**Finding the shear strain between [100] and [001] at which Cr2In (I4/mmm) reaches a target mean nearest-neighbour distance**

At what shear strain between [100] and [001] is the mean nearest-neighbour distance of Cr2In (I4/mmm) 2.55 Å, to within 0.01 Å? We find out with PET-MAD-S 1.6 calculations in UPET. Runs are possible only at 0, +1.8, +3.6 and +5.4 %.

A run at +1.8 % opens the search with 2.51 Å. The value lies below the target, and a single point gives no direction. We therefore try +5.4 % and get 2.46 Å. A straight line through the last two runs reaches the target near -1.1 %. The nearest available setting is 0 %, which gives 2.55 Å. With this result inside the tolerance, the search ends. It takes three runs in all.